The task is to find, among 13 crystals of space group I4/mmm, one with a longitudinal speed of sound of 9.1 km/s, to within 0.2 km/s. Each candidate is calculated separately with PBEsol in the unnamed plane-wave code. The mean atomic mass of each candidate is already known and is listed in the table below.

| candidate | mean atomic mass (u) |
|---|---|
| Al3Fe4 | 43 |
| YAl4N5 | 27 |
| Sc2Ga4FeGe2 | 63 |
| YSc4N5 | 34 |
| Ba3Ga2O6 | 59 |
| TiIr3 | 156 |
| NbMo2 | 95 |
| Al3Ru4Mo | 73 |
| Ti4CN2 | 33 |
| V7Ru | 57 |
| TaNb6 | 105 |
| K2Na3I5 | 78 |
| YSc2InN4 | 44 |

Earlier data on crystals of space group I4/mmm show a tendency that helps here. Those with a higher mean atomic mass mostly have a lower longitudinal speed of sound, and the next candidate is chosen accordingly.

The search starts with TaNb6, which gives 4.8 km/s.

Because this is too low, we try YAl4N5, which has a lower mean atomic mass (27 u), and obtain 9.7 km/s.

A straight line through the last two results puts the target at a mean atomic mass of about 37 u. Of the candidates left, YSc4N5 comes nearest (34 u), and it gives 9.2 km/s.

That is within the tolerance of the target, and this crystal is the one we wanted.